# Adjustment of number of layers to reach a target effective electron mass in AuBr (P4_2/ncm)

The search concerns AuBr (P4_2/ncm) and asks which number of layers brings its effective electron mass to 0.620 mₑ, within 0.010 mₑ. The answer is obtained from PBE+D3(BJ) calculations in the unnamed code. Calculations are available only at 1, 2, 3 and 5 layers.

Initially, a run is made at 2 layers. It returns 0.753 mₑ. This is above the target. As a single run does not show which direction to take, a second run is made at 1 layer. It gives 1.621 mₑ. The previous step proved to be in the wrong direction. The next run is placed on the other side, at 5 layers, and returns 0.618 mₑ. With this result inside the tolerance, the search is complete after three runs.

For reference, all runs are collected in the table below in chronological order.

```
layers  electron mass (mₑ)
2                    0.753
1                    1.621
5                    0.618
```